The task: find which of 11 crystals that contain nitrogen reaches a formation energy of −0.736 eV/atom, within 0.080 eV/atom, calculating one candidate at a time with r2SCAN+D3(BJ)-ATM in the unnamed plane-wave code.

Earlier calculations give the mean nearest-neighbour distance of each candidate:

| candidate | mean nearest-neighbour distance (Å) |
|---|---|
| ScAlN2 (P4/mmm) | 2.1478 |
| MgGeN2 (Pna2_1) | 1.9062 |
| YSc4N5 (I4/m) | 2.2177 |
| In3B5N8 (P3m1) | 1.7990 |
| AgPN2 (I-42d) | 1.8262 |
| CuH12C4N20Cl2 (P4nc) | 1.2297 |
| HfN (rock salt) | 2.2587 |
| AlGa3P2N2 (P3m1) | 2.0447 |
| HfAlCN (P3m1) | 2.1253 |
| AlGaB10As2N10 (P1) | 1.5307 |
| AlBPN (P-6m2) | 1.8187 |

Earlier results for crystals that contain nitrogen show that those with a larger mean nearest-neighbour distance mostly have lower values of formation energy. This guides the choice.

1. For ScAlN2, the first candidate, the formation energy is −1.679 eV/atom.
2. Too low. Moving to a smaller mean nearest-neighbour distance, the next candidate is In3B5N8 (1.7990 Å), which yields 0.122 eV/atom.
3. Linear estimate from the last two results: a mean nearest-neighbour distance of about 1.9652 Å. Next is MgGeN2, nearest at 1.9062 Å, giving −0.778 eV/atom.

That meets the target of −0.736 eV/atom, and the search stops after three runs.